# Screening crystals that contain aluminium for a target value of the maximum zone-centre phonon frequency without LO shift

From 11 crystals that contain aluminium, a crystal is to be identified whose maximum zone-centre phonon frequency without LO shift is 295 cm⁻¹, within 20 cm⁻¹. The maximum zone-centre phonon frequency without LO shift is obtained one candidate at a time from r2SCAN+rVV10 calculations in VASP 6.6.1. The mean nearest-neighbour distance of each candidate is known from earlier calculations and is listed below.

```
candidate,mean nearest-neighbour distance (Å)
AlBiSb2 (P-4m2),2.772
Al2In2SbP3 (Pm),2.472
AlPt (CsCl type),2.650
AlGeTe3 (P-31m),2.593
AlAs (wurtzite),2.451
Al3P2N (P3m1),2.126
AlGaSbP (Pmm2),2.461
AlS (R-3m),2.310
AlSb (wurtzite),2.668
Al2SbAs (P3m1),2.516
AlClO (Pmmn),2.002
```

Among crystals that contain aluminium, the maximum zone-centre phonon frequency without LO shift has in earlier results mostly fallen as the mean nearest-neighbour distance rises, and the search is guided accordingly.

The first candidate is AlAs, whose maximum zone-centre phonon frequency without LO shift comes out as 370 cm⁻¹.

To lower the result, the search moves to a larger mean nearest-neighbour distance: Al2SbAs, with 2.516 Å, gives 366 cm⁻¹.

As the value exceeds the target, the next candidate should have a larger mean nearest-neighbour distance. This is AlGeTe3, at 2.593 Å, which gives 294 cm⁻¹.

The search is thus complete: this crystal meets the requirement within the tolerance.